Using PBE in VASP 6.6.1, we calculate the volume per atom of 11 crystals of space group P6/mmm one by one until we find a value within 0.8 Å³ of 13.6 Å³.

The mean atomic mass is already known for every candidate and is listed below.

```
candidate  mean atomic mass (u)
Sn2Te                       122
Ti4C3                        33
InAg2                       110
HgTe                        164
Si5O                         26
SnSb2C3                      66
Mo2Ge                        88
Si3F4                        23
Ho4S                        138
VGe3                         67
AlH5                          5
```

Among crystals of space group P6/mmm, a higher mean atomic mass has mostly gone with a larger volume per atom in earlier results, and this guides which candidate to try next. We start with Mo2Ge. It gives 16.0 Å³. To bring the value down toward the target, we try a lower mean atomic mass. VGe3, at 67 u, gives 21.6 Å³. With VGe3, the value moved further from the target, which the rule of thumb did not predict. Mean atomic mass alone is not enough, so we keep searching. Since the value is too high, the next choice is Si3F4, whose mean atomic mass of 23 u is lower. It yields 13.4 Å³. That meets the requirement, and this crystal is the one the search was after. The search took three runs.